Using PBE in the unnamed code, we look for the biaxial strain in the (001) plane that brings the strain normal to the plane of Al2Ga3InN6 (Cm) to 1.472 %, within 0.100 %. Here the calculation accepts only a few settings, namely -2, -1, +1 and +2 %.

Our first setting is +2 %. It gives -1.492 %. So far the result is too low. We know that a crystal that is stretched in a plane usually gets thinner across it. This points us to -1 %, and the run there gives 0.745 %. A straight line through the last two runs reaches the target at about -2.0 %. The nearest available setting is -2 %, which gives 1.489 %. That value lies close enough to the target, 1.472 %, and we stop after three runs.

The table below lists every run described above, in the order in which we made them.

<table>
<tr><th>strain (%)</th><th>normal strain (%)</th></tr>
<tr><td>2</td><td>-1.492</td></tr>
<tr><td>-1</td><td>0.745</td></tr>
<tr><td>-2</td><td>1.489</td></tr>
</table>